### Which of the crystals that contain calcium reaches the wanted mean nearest-neighbour distance?

The goal is a mean nearest-neighbour distance of 2.095 Å, within 0.030 Å, among 14 crystals that contain calcium. We calculate candidates one by one with PBEsol in Quantum ESPRESSO 7.5.

We start from the mean atomic mass, already known for all candidates:

```
candidate,structure,mean atomic mass (u)
Ca3MgO4,Pm-3m,26.07
CaHfN2,P4/nmm,61.65
Ca2ZnCoSi4O12,C2,25.44
CaSiBN,P4/nmm,23.25
Ca3BN3,P4/mmm,24.72
CaMgS2,R-3m,32.13
SrCaNb2O6,P4/mmm,40.95
BaCaZr2O6,P4/mmm,45.59
SrCa3O4,C2/m,33.98
CsCaHfNbO6,F-43m,54.04
Ca2SbF,P4/mmm,55.23
Ca2TiTaO6,P4/mmm,40.50
CaTi4Cu3O12,Im-3,30.71
Ca3AsN,Pnma,41.83
```

Earlier results for crystals that contain calcium show that those with a higher mean atomic mass mostly have a larger mean nearest-neighbour distance. We use this to guide the choice. We begin with CsCaHfNbO6 and obtain a mean nearest-neighbour distance of 2.185 Å. We need a lower result, so we take BaCaZr2O6, with a lower mean atomic mass of 45.59 u. The calculation gives 2.227 Å. For BaCaZr2O6, the value goes the wrong way, which shows that the mean atomic mass is not all that counts. We need a lower result, so we take Ca2TiTaO6, with a lower mean atomic mass of 40.50 u. The calculation gives 2.087 Å. This crystal meets the target of 2.095 Å, so the search ends after three runs.